There are 10 crystals of space group P3m1 to choose from. We look for one with a minimum direct gap of 1.050 eV, within 0.100 eV, calculating one candidate at a time with HSEsol in VASP. Before these calculations, the structures were relaxed with r2SCAN.

We know the mean atomic mass of all candidates beforehand. It is given in the table.

\begin{tabular}{lr}
\hline
candidate & mean atomic mass (u) \\
\hline
ScAlBN3 & 21 \\
AlIn2P3 & 58 \\
Ga2AsP & 61 \\
B2PN & 17 \\
Al2SbP & 52 \\
MgCdSnS3 & 59 \\
LaAlO3 & 43 \\
ZrHfTiO6 & 46 \\
LuCdCuAs2 & 100 \\
AlCuNF & 31 \\
\hline
\end{tabular}

Among crystals of space group P3m1, a higher mean atomic mass has in earlier results mostly gone together with a smaller minimum direct gap. The search draws on this tendency. Starting with MgCdSnS3, we obtain 1.695 eV. The next candidate, Ga2AsP, has a higher mean atomic mass of 61 u, since the last result was too high. It gives 1.554 eV. The result exceeds the target. We therefore turn to LuCdCuAs2, whose mean atomic mass of 100 u is higher. Its value is 1.000 eV. The result falls within the tolerance around the target. This crystal is therefore the one looked for, found after three runs.